The task is to find a crystal with a minimum direct gap of 0.85 eV, within 0.10 eV, among 9 crystals of space group Cm. Each candidate is calculated separately with PBE in Quantum ESPRESSO.

Previous calculations supply the volume per atom for all candidates. They are listed below.

```
candidate    volume per atom (Å³)
InBN2                        10.3
AlIn2As2P                    26.3
Zn2Cd3Se3S2                  25.6
MgZn5O6                      12.3
MgSiO3                       10.7
ScAl3N4                      11.6
ZnBe5O6                       7.8
YSc2Al2N5                    11.1
Y2ScInN4                     13.6
```

Among crystals of space group Cm, a larger volume per atom has in earlier results mostly gone together with a smaller minimum direct gap. The search draws on this tendency. A first calculation for ZnBe5O6 gives a minimum direct gap of 4.08 eV. This is too high, so a crystal with a larger volume per atom comes next. It is Zn2Cd3Se3S2, with a volume per atom of 25.6 Å³, and it gives 0.83 eV. The tolerance is satisfied. The search ends with this crystal.